This experiment determines, with HSE06@PBE in GPAW 26.7.0, the pressure at which GaAlN2 (P4/mmm) has a band gap within 0.030 eV of 2.525 eV. Structural relaxation preceded these calculations and was done with PBEsol. The available settings are limited to 0, 5, 10 and 20 GPa, and each run uses one of these.

First setting: 0 GPa. Result: 2.349 eV. Since the result at the extreme setting was already too low, the search continues on the one remaining side with 5 GPa, which gives 2.513 eV. With this result inside the tolerance, the search is concluded.